The aim is the strain along [1-100] under uniaxial stress giving SiO2 (P3_221) a uniaxial stress of 2.265 GPa, within 0.200 GPa, found by PET-OMAD-S calculations in UPET. Results are available solely for -3, -1.5, +1.5 and +3 %.

Initially, at -3 %, the value is -2.125 GPa. The value so far is too low. Since more stretching needs more tensile stress, the next run uses +1.5 %, which gives 1.066 GPa. A linear estimate places the target at about +3.2 %. The run at the nearest setting, +3 %, yields 2.146 GPa. This meets the target within the tolerance and concludes the search.